The aim is to find the biaxial strain in the (001) plane at which CsRb3Se6 (Cm) has a band gap of 0.668 eV, within 0.004 eV. The runs use PBEsol in VASP. The possible settings are -4.5, -3, -1.5 and 0 %. Values between them were not calculated.

The first run, at −4.5 %, gives 0.598 eV. A result that is too low at an extreme setting leaves settings on one side only. The search therefore continued with −3 %. This run gave 0.636 eV. The last two runs define a straight line. It meets the target at about −1.7 %. The next run is at −1.5 %, the nearest setting. The result is 0.666 eV. The value is within the tolerance of the target, so the search stopped.